For GaN (wurtzite), we look for the biaxial strain in the (0001) plane that gives a minimum direct gap of 1.74 eV, to within 0.01 eV. Each run is a PBE calculation in SIESTA. We can carry out runs at -1.5, -0.75, 0, +0.75 and +1.5 % and at no other settings.

We begin at 0 % and obtain 1.69 eV. This is too low, and a single run does not tell us which way to go. A second run at +1.5 % gives 1.51 eV.

By a straight-line estimate from the two latest runs, we need about −0.42 %. The closest setting is −0.75 %, which gives 1.73 eV. This meets the tolerance, and no further runs are needed.